### Search among crystals of space group Imm2 that contain oxygen for a given bulk modulus

The search covers 9 crystals of space group Imm2 that contain oxygen and looks for a bulk modulus of 107.61 GPa within 5.00 GPa. Each candidate is calculated in turn with MACE-MPA-0 in MACE. Earlier calculations give the formation energy of each candidate:

| candidate | formation energy (eV/atom) |
|---|---|
| HfTa2NbO8 | -2.94 |
| CsRbAl2As2O7 | -2.27 |
| Mg2ZnCdO4 | -1.99 |
| Zn3TeO2 | -1.02 |
| MgZn4O5 | -1.81 |
| BaSrCa2Sb2O | -1.62 |
| Zn6CuO7 | -1.41 |
| Mg2Zn2CdO5 | -1.94 |
| Mg2Cd2SiGeO8 | -2.13 |

Earlier results for crystals of space group Imm2 that contain oxygen indicate that those with a higher formation energy mostly have a lower bulk modulus, and the search uses this.

The search starts with Mg2Cd2SiGeO8, whose bulk modulus comes out as 156.56 GPa.

The result lies above the target, so the search moves to a higher formation energy. BaSrCa2Sb2O, at -1.62 eV/atom, gives 37.28 GPa.

The last two results give a linear estimate of about -1.92 eV/atom for the formation energy, so Mg2Zn2CdO5, at -1.94 eV/atom, is next. It gives 110.41 GPa.

The target is met by Mg2Zn2CdO5 with 110.41 GPa, after three runs.